Looking for a target band gap among crystals that contain selenium

Take 10 crystals that contain selenium. We're looking for a band gap of 0.7 eV, to within 0.1 eV. We compute one candidate at a time, with PBE+D3 in Quantum ESPRESSO 7.5. One thing to know: the crystal structures came from an earlier relaxation with PBE+D3(BJ).

First, the mean atomic mass. We already have it for all of them:

| candidate | mean atomic mass (u) |
|---|---|
| Ga3InSe3S (P3m1) | 74.1 |
| In4Se3S (P-6m2) | 91.0 |
| Bi4Sb4Te3Se3S6 (Pm) | 106.8 |
| Bi2Te2Se (R3m) | 150.4 |
| In4Se3S (P-3m1) | 91.0 |
| Ga2SeS (P-6m2) | 62.6 |
| Bi2Se3 (R-3m) | 131.0 |
| InSbTe2Se (R3m) | 114.2 |
| GaBiTeSe2 (R3m) | 112.8 |
| In6Te2Se3S (Cm) | 101.1 |

Here is a useful trend. Among crystals that contain selenium, when the mean atomic mass is higher, the band gap is mostly smaller. Earlier results show this. We follow it. Let's begin with In4Se3S (P-3m1). We get 0.4 eV. The value is too low, so we move to a lower mean atomic mass. We take Ga2SeS (62.6 u) and get 1.0 eV. The straight line through the last two results hits the target near 76.8 u in mean atomic mass. Of the crystals left, Ga3InSe3S is nearest, with 74.1 u. It comes out at 0.7 eV. Good. This is the crystal we wanted.